To answer at which pressure the volume per atom of In3Cu5O4 (Pm) reaches 15.49 Å³ within 0.10 Å³, runs with PBE in VASP 6.6.1 are carried out. Only the settings 0, 1.5, 3 and 4.5 GPa were available for the runs.

First, 4.5 GPa is tried, giving 14.99 Å³.

It is known that pressure lowers the volume per atom. With the present value too low, the next run therefore uses 3 GPa, which yields 15.46 Å³. With this value inside the tolerance, the search is complete after two runs.